The volume per atom of Li3N (P6/mmm) as a function of biaxial strain in the (0001) plane

Calculations with r2SCAN, run in VASP 6.6.1, are used to locate the biaxial strain in the (0001) plane at which the volume per atom of Li3N (P6/mmm) comes to 10.83 Å³, with a tolerance of 0.02 Å³. Calculations are available at -0.5, 0, +0.5 and +1 % and at no other settings.

A first calculation is made at 0 % and returns 10.93 Å³. With the current result too high, the next step follows from the fact that stretching a crystal usually gives it more volume. That step is -0.5 %, and its value is 10.82 Å³. Here the result agrees with the target of 10.83 Å³ to within the tolerance, and the search closes after two runs. Between the calculated points, interpolation gives about -0.455 % as the setting for exactly 10.83 Å³.